# Sifting through crystals that contain magnesium for a given mean nearest-neighbour distance

The search here runs through 13 crystals that contain magnesium, looking for a mean nearest-neighbour distance of 2.0342 Å within 0.0400 Å. Each candidate is calculated in turn with PBE, using VASP.

Already on hand for all candidates is the mean atomic mass, given below.

```
candidate     structure  mean atomic mass (u)
MgCd2Se3           P3m1                 81.01
MgSn5O6              Cm                 59.49
MgZnSi2O6        Pmc2_1                 24.18
MgZn2O3           I-4m2                 33.84
Y2Mg3As4          P-43m                 61.16
CsMgCl3        P6_3/mmc                 52.71
MgIrP2              R3m                 69.62
MgZnCd2Te4         Aem2                103.11
Mg3ZnO4          P4/mmm                 25.29
Sr4MgZnB4O12       C2/m                 30.70
MgHfZn3O6           R3m                 44.99
MgSnSe2          P4/mmm                 75.24
Mg2Zn3CdO6           Pm                 37.76
```

For crystals that contain magnesium, earlier calculations suggest that the mean nearest-neighbour distance is mostly larger when the mean atomic mass is higher. The choice of candidates follows that trend.

A calculation for Mg2Zn3CdO6 opens the search and yields 2.1463 Å. Since the value is above the target, Sr4MgZnB4O12 follows, its mean atomic mass of 30.70 u being lower. It returns 1.6751 Å. The last two points suggest, along a straight line, a mean atomic mass near 36.08 u. Among those left, MgZn2O3 is closest at 33.84 u, and its result is 1.9952 Å. That matches the target of 2.0342 Å, so this crystal is the one sought.